This search looks for the pressure at which the maximum atomic spin moment of Ce2BeAs2Te (P-6m2) comes to 0.816 μB, to within 0.008 μB. PBEsol calculations, run in the unnamed code. Only 0, 1.5, 3, 4.5 and 6 GPa are open for calculation.

The first calculation, at 0 GPa, returns 0.879 μB.

Too high on the first run, which already used an extreme setting. The search can only continue on the opposite side. 3 GPa gives 0.811 μB.

This result is close enough to 0.816 μB, and the search ends.

Interpolated setting for exactly 0.816 μB: about 2.78 GPa.